Among 10 crystals that contain bismuth, we seek one with a band gap of 0.54 eV within 0.09 eV. The calculations use PBE as implemented in VASP 6.6.1, one candidate at a time. The crystal structures were relaxed beforehand with PBEsol.

Each candidate is listed with its known mean atomic mass.

```
candidate   structure  mean atomic mass (u)
GeBi2Te4        I-4m2                 143.0
InBiS3         P2_1/m                  84.0
Rb2CuBiCl6      P-3m1                  65.6
TaBiO4       I4_1/amd                  75.7
Nb2CuBiO6        Pmm2                  55.4
SrMg2Bi2        P-3m1                 110.8
In2BiSb        P2_1/m                 140.1
Cd3Bi2          Pn-3m                 151.0
ScBiO3            R32                  60.4
GaIn5Bi6        P-4m2                 158.1
```

The choice of candidates follows a trend in earlier results for crystals that contain bismuth. There, a higher mean atomic mass mostly comes with a smaller band gap.

The search begins with GeBi2Te4. Its band gap is 0.00 eV. The result is too low. We therefore pick a crystal with a lower mean atomic mass: In2BiSb, at 140.1 u. It gives 0.00 eV. This falls short of the target. The next candidate has a lower mean atomic mass. We choose SrMg2Bi2, with 110.8 u, which yields 0.55 eV. SrMg2Bi2 meets the target with 0.55 eV. The search took three runs.